This search goes through 13 single layers one at a time, calculating the electron affinity with LDA in GPAW 26.7.0, until one reaches 2.6 eV within 0.1 eV. These runs used structures relaxed previously with rev-vdW-DF2. For each candidate, the band gap from previous calculations is listed below.

```
candidate	band gap (eV)
MgCl2	5.809
CrSBr	0.282
GeSnBi4Te8	0.702
InBr	2.402
GePbPBr	0.682
SnPS3	1.607
Sc2Ge2S5	0.987
Sn2SbS2I3	1.078
MoS2	1.730
P	1.917
PtSe2	1.251
CdSnP2S6	1.862
SnO	2.483
```

Among single layers, a larger band gap has mostly gone with a smaller electron affinity in earlier results. The search uses this as a guide.

We begin with InBr. Its electron affinity is calculated as 2.9 eV.

Since that is too high, SnO is run next for its larger band gap (2.483 eV). It gives 3.2 eV.

Against expectation, SnO lands further from the target. Band gap is evidently not the only factor, and the search continues. As the result is above the target, the next candidate should have a larger band gap. MgCl2, at 5.809 eV, comes out at 2.6 eV.

This crystal is the one sought, and the search ends.